**Finding a target maximum zone-centre phonon frequency without LO shift among crystals of space group P3m1**

My aim was to find a crystal among 8 crystals of space group P3m1 with a maximum zone-centre phonon frequency without LO shift of 606 cm⁻¹, allowing a deviation of 20 cm⁻¹. Each candidate was calculated separately with PET-OMAD-S in UPET 0.3.1. For every candidate the mean atomic mass was known beforehand, as shown in the table.

```
candidate    mean atomic mass (u)
CdHg3Se2S2                  117.0
Si3Pb3C2                     91.2
Al2GaIn3As6                  76.5
GaAgTeSe                     96.0
AlWN2                        59.7
YScInN3                      48.5
Ga2BAs3                      62.5
Ti3Ge2SnC2                   53.9
```

Earlier results for crystals of space group P3m1 show that those with a higher mean atomic mass mostly have a lower maximum zone-centre phonon frequency without LO shift. I used this to guide my choice.

My first calculation was for GaAgTeSe, with a result of 171 cm⁻¹.

Since the result was below the target, I moved to a lower mean atomic mass and tried Ti3Ge2SnC2 (53.9 u), which gave 712 cm⁻¹.

The straight line through the two most recent results meets the target at a mean atomic mass of about 62.1 u. The nearest candidate still left was Ga2BAs3 (62.5 u), which gave 621 cm⁻¹.

This crystal is the one I was looking for, so the search ended there.